**Worked example: the biaxial strain in the (10-10) plane at which SrGaGeH (P3m1) reaches a given volume per atom**

Worked exercise: using r2SCAN in GPAW 26.7.0, determine the biaxial strain in the (10-10) plane for which the volume per atom of SrGaGeH (P3m1) equals 19.886 Å³ to within 0.060 Å³. The settings at which a run can be made are -2, -1, 0, +1 and +2 %, and none besides.

The opening run is made at 0 %, and it returns 19.260 Å³.

Our value is too low at this stage. Since stretching a crystal usually gives it more volume, the next setting to try is +2 %, and it gives 19.867 Å³. This is within the tolerance, so the search stops here.